Finding the share of Ge replaced by Ti at which Ge2N2O (Cmc2_1) reaches a target Young's modulus

The aim is the share of Ge replaced by Ti at which Ge2N2O (Cmc2_1) has a Young's modulus of 81.4 GPa, to within 2.0 GPa. Calculations use PBEsol in the unnamed plane-wave code. The choice is limited to 25, 50, 75 and 100 %, since calculations are possible at these settings and at no others.

Starting at 25 %, the result is 116.8 GPa. The first run used the setting at one end of the range, and its result was too high. Only settings on one side remain, so the next run used 50 %, which gave 98.9 GPa. The last two runs, joined by a straight line, point to about 74 %. At 75 %, the nearest available setting, the result is 82.7 GPa. This is within the tolerance. The search is complete after three runs.

All runs are collected in the following table in the order they were carried out.

| share replaced (%) | Young's modulus (GPa) |
|---|---|
| 25 | 116.8 |
| 50 | 98.9 |
| 75 | 82.7 |